A crystal with a chosen minimum direct gap among crystals of space group Cmm2

I looked for a crystal with a minimum direct gap of 1.12 eV, within 0.08 eV, among 13 crystals of space group Cmm2, working through them one at a time with HSE06 in VASP. Before these calculations, the structures were relaxed with PBEsol.

The table below lists the mean atomic mass of each candidate, which was already known.

| candidate | mean atomic mass (u) |
|---|---|
| Zr2GeSnO8 | 42 |
| HfTi2Pb3O9 | 69 |
| HfSi2GeO8 | 36 |
| ZrTi2Pb3O9 | 64 |
| Zn2Cd3Hg3Se8 | 106 |
| Ti2SnPb3O9 | 65 |
| Hf2GeSnO8 | 56 |
| ZrSi2GeO8 | 29 |
| Zn3SnSe2S2 | 67 |
| Zn3CdSe2S2 | 66 |
| SiGeSn2O8 | 39 |
| Ti2GeSnO8 | 35 |
| Si2GeSnO8 | 31 |

Earlier results for crystals of space group Cmm2 show that those with a higher mean atomic mass mostly have a smaller minimum direct gap, and I used this to guide the choice. For ZrTi2Pb3O9, the first one I calculated, the result was 4.19 eV. Since the result was above the target, I moved to Zn2Cd3Hg3Se8, with a higher mean atomic mass of 106 u, and got 1.08 eV. That makes this crystal the one being looked for, and the search stops here.